## Screening point defects in crystals that contain aluminium for a chosen defect formation energy

With MACE-MPA-0+D3(BJ) in MACE 0.3.16, the defect formation energy of 11 point defects in crystals that contain aluminium is calculated in turn to find one within 0.2 eV of 5.9 eV. For each candidate, the outward shift of the neighbours is known from earlier calculations:

| candidate | crystal structure | defect | mean outward shift of neighbours (Å) |
|---|---|---|---|
| ScAl6GaN8 | C2/m | Al vacancy (site 2 of 3), cell of 47 atoms | 0.1 |
| Al4Se3S | P3m1 | Al vacancy (site 2 of 4), cell of 31 atoms | -0.6 |
| YScAlInN4 | P2/m | Sc vacancy, cell of 31 atoms | 0.1 |
| Al4SbAs3 | P-43m | Al-on-As antisite, cell of 32 atoms | 0.1 |
| Al5GaAs2P4 | P3m1 | P vacancy (site 4 of 4), cell of 35 atoms | -0.3 |
| Zn3AlInO6 | R3m | O vacancy (site 3 of 6), cell of 32 atoms | -0.1 |
| Al2GaN3 | P3m1 | N vacancy (site 5 of 6), cell of 47 atoms | -0.1 |
| MgAlInO4 | Imma | In vacancy, cell of 27 atoms | 0.1 |
| Al2O3 | C2/m | O vacancy (site 3 of 3), cell of 29 atoms | 0.0 |
| Na7Al3O8 | P-1 | Al vacancy (site 3 of 3), cell of 35 atoms | 0.2 |
| AlGa5As3P3 | Pmm2 | As vacancy (site 3 of 3), cell of 23 atoms | -0.2 |

Among point defects in crystals that contain aluminium, a larger outward shift of the neighbours mostly goes with a higher defect formation energy, according to earlier results. The search uses this.

Calculated first, the Al vacancy in Al4Se3S gives 2.1 eV. Too low. Moving to a larger outward shift of the neighbours, the next candidate is the As vacancy in AlGa5As3P3 (-0.2 Å), which yields 2.7 eV. That is too low, so a crystal with a larger outward shift of the neighbours comes next: the Al vacancy in ScAl6GaN8, with 0.1 Å. It gives 5.9 eV. That meets the target of 5.9 eV, and the search stops after three runs.